### Bromine-doped crystals screened by substitution energy

The search covers 11 bromine-doped crystals. Goal: a substitution energy of 0.365 eV, within 0.050 eV. Each candidate is run separately with MACE-MPA-0+D3(BJ) in MACE 0.3.16. The distance to the site's neighbours of every candidate is known from earlier calculations and listed below.

| candidate | crystal structure | defect | mean distance to neighbours (Å) |
|---|---|---|---|
| ZrCl4 | P2/c | Br-doped, cell of 30 atoms | 2.4779 |
| GaInSe2 | P3m1 | Br-doped, cell of 32 atoms | 2.7908 |
| Sb2TeSe2 | R3m | Br-doped, cell of 35 atoms | 3.0295 |
| TiIN | Pmmn | Br-doped, cell of 24 atoms | 2.6208 |
| SnSeS | P3m1 | Br-doped, cell of 27 atoms | 2.8816 |
| Mo2TeSeS2 | P3m1 | Br-doped, cell of 24 atoms | 2.6206 |
| Ga4TeSe3 | P3m1 | Br-doped, +2.4% biaxial strain in the (0001) plane, cell of 32 atoms | 2.6416 |
| Ga4Se3S | P3m1 | Br-doped, cell of 32 atoms | 2.5980 |
| W3MoTe4Se4 | P3m1 | Br-doped, cell of 36 atoms | 2.6637 |
| Bi2Te2S | R-3m | Br-doped, cell of 35 atoms | 3.1029 |
| ZrTiSe2S2 | P3m1 | Br-doped, cell of 24 atoms | 2.6968 |

Among bromine-doped crystals, those with a larger distance to the site's neighbours mostly have a lower substitution energy, according to earlier results. The choice follows that.

The first candidate is Br-doped ZrTiSe2S2. Its substitution energy comes out as -0.271 eV. Below target, so Br-doped ZrCl4 is chosen for its smaller distance to the site's neighbours of 2.4779 Å. It yields 0.368 eV. This is the crystal that was looked for.